# Searching crystals that contain indium for a chosen bulk modulus

Here are 14 crystals that contain indium. We want one whose bulk modulus comes to 68.09 GPa, within 3.00 GPa. Candidates are calculated one after another with PET-MAD-S 1.6+D3(BJ) in UPET 0.3.1. Previous work has computed the mean nearest-neighbour distance for each candidate. The table collects these values.

```
candidate	mean nearest-neighbour distance (Å)
Al2InP2N (P3m1)	2.24
InB5PN5 (Cm)	1.54
GaInTeSe (P-6m2)	2.60
In4Te2SeS (Pm)	2.70
AlGa3In2AsP5 (P1)	2.39
InP (zinc blende)	2.54
In3TeSeS (Cm)	2.62
In2SeS (P-6m2)	2.58
In2Cu2SeS3 (C2)	2.35
GaIn3TeSe3 (P3m1)	2.64
GaInSb2 (Cc)	2.69
AlInS3 (R32)	2.45
AlGaIn2Sb4 (Pmm2)	2.70
GaInSb2 (Cm)	2.70
```

For crystals that contain indium, the mean nearest-neighbour distance and the bulk modulus tend to move in opposite directions. Earlier results show that a larger mean nearest-neighbour distance mostly means a lower bulk modulus. The search follows that hint.

First up is AlGaIn2Sb4, with a result of 46.94 GPa.

The result is too low. The next pick is AlInS3, with a smaller mean nearest-neighbour distance of 2.45 Å. It returns 95.29 GPa.

A straight line through the last two results puts the target at a mean nearest-neighbour distance of about 2.59 Å. Of the candidates left, In2SeS comes nearest, at 2.58 Å. It gives 30.76 GPa.

Drawing a straight line through the last two results suggests a mean nearest-neighbour distance of about 2.50 Å. Next is InP, which comes nearest with 2.54 Å. It returns 66.51 GPa.

This crystal is the one the search was looking for.